At which biaxial strain in the (001) plane does the volume per atom of VPtSiGe (Pm) come to 15.89 Å³, within 0.05 Å³? We answered this with rev-vdW-DF2 calculations in CP2K. Only -3, -1.5, 0, +1.5 and +3 % are available as settings for the runs.

At 0 %, the result is 15.43 Å³. The current result is too low. Because stretching a crystal usually gives it more volume, the search moved to +1.5 %, which gave 15.67 Å³. A straight line through the last two runs reaches the target at about +2.9 %. The nearest available setting is +3 %, which gives 15.89 Å³. This lies within the tolerance, which ends the search after three runs.